**Worked example: which biaxial strain in the (0001) plane yields the wanted density for NbN (NiAs type)**

The task is to find the biaxial strain in the (0001) plane that brings the density of NbN (NiAs type) to 8.02 g/cm³, within 0.03 g/cm³. Each run is a calculation with r2SCAN in the unnamed plane-wave code. Only the settings -2.4, -1.2, 0, +1.2 and +2.4 % are available for the calculations.

At 0 %, the calculation gives 8.33 g/cm³.

We have a value that is too high. It is known that stretching a crystal usually lowers its density. That points the search toward +2.4 %. With +2.4 % we obtain 8.04 g/cm³. This lies within the tolerance, so we are done.